**Thickness of a film with (10-10) faces as a means to set the mean nearest-neighbour distance of AlP (NiAs type)**

This section finds the thickness of a film with (10-10) faces at which AlP (NiAs type) has a mean nearest-neighbour distance of 2.5003 Å, within 0.0006 Å. The runs use PET-OMat-S in UPET. The available runs are limited to 9.3, 12.4, 15.5 and 18.6 Å.

Starting at 12.4 Å, the value is 2.4891 Å. This lies below the target. To find the direction, a second run is made at 15.5 Å. The result is 2.4956 Å.

The direction was right, but the step was too small. A run further on, at 18.6 Å, gives 2.5007 Å. The search ends here. At 18.6 Å, the value is 2.5007 Å, within the tolerance. It took three runs.

The table below lists all runs in the order in which they were made.

```
thickness (Å)  mean nearest-neighbour distance (Å)
12.4                                        2.4891
15.5                                        2.4956
18.6                                        2.5007
```